# Adjustment of share of Sr replaced by Ba to set the volume per atom of SrS (rock salt)

Calculations with r2SCAN in GPAW were used to find the share of Sr replaced by Ba giving SrS (rock salt) a volume per atom of 27.6 Å³, within 0.3 Å³. No runs were possible between or beyond the listed settings, which were 0, 25, 75 and 100 %.

At 75 %, the first run gave 32.1 Å³. The value was too high. With only one run, the direction was unknown, so a second run followed at 25 %, giving 29.2 Å³. Still short of the target after a step in the right direction, the search continued to 0 %. It gave 27.6 Å³. This was close enough to 27.6 Å³, and the search was closed after three runs.

The following table lists the runs in the order they were made.

| share replaced (%) | volume per atom (Å³) |
|---|---|
| 75 | 32.1 |
| 25 | 29.2 |
| 0 | 27.6 |